The question is at which pressure the volume per atom of PbBi2Te4 (I-4m2) reaches 33.278 Å³, within 0.200 Å³. Calculations with LDA in CP2K 2026.2 answer it. Only the settings 0, 1.5, 3 and 6 GPa are available for runs.

At 0 GPa, the first run gives 34.449 Å³.

The last result was too high. It follows from physics that pressure lowers the volume per atom. The search accordingly proceeds to 3 GPa. The run gives 32.353 Å³.

Drawing a straight line through the last two runs puts the target at about 1.7 GPa. The run is made at 1.5 GPa, as close as possible. It gives 33.321 Å³.

The target of 33.278 Å³ is met within the tolerance. The search stops here.